## Finding a crystal with a specified electron affinity among films that contain sulfur

This search looks for an electron affinity of 4.13 eV, within 0.08 eV, among 11 films that contain sulfur. Each candidate is calculated in turn with PBEsol in VASP. Known values of the band gap, from earlier calculations, are listed for each candidate in the table.

| candidate | crystal structure | film | band gap (eV) |
|---|---|---|---|
| Cd2Pb3Te2S3(11-20) | R3m | 4.2 Å | 1.74 |
| Hg5Se4S(11-20) | R3m | 6.5 Å | 0.70 |
| GaInS3(010) | Cc | 13.3 Å | 1.53 |
| Pb4TeSe2S(001) | C2/m | 21.3 Å | 0.55 |
| Hg5Se2S3(11-20) | R3m | 4.2 Å | 1.30 |
| BaHfS3(11-20) | P3m1 | 8.9 Å | 1.75 |
| Cd5Se2S3(010) | Cm | 6.3 Å | 1.63 |
| TiCdCu2S4(100) | I-42m | 13.6 Å | 0.57 |
| MgCdSeS(11-20) | P3m1 | 6.3 Å | 2.41 |
| Sr2SO(11-20) | R-3m | 5.9 Å | 1.56 |
| ZnCdSeS(010) | Pmc2_1 | 14.1 Å | 1.38 |

The choice of candidates follows a trend in earlier results for films that contain sulfur. There, a larger band gap mostly comes with a smaller electron affinity.

We compute Cd2Pb3Te2S3(11-20) first and obtain 3.25 eV. The result is too low. We therefore pick a crystal with a smaller band gap: Hg5Se2S3(11-20), at 1.30 eV. It gives 4.10 eV. This crystal is therefore the one sought, and the search ends.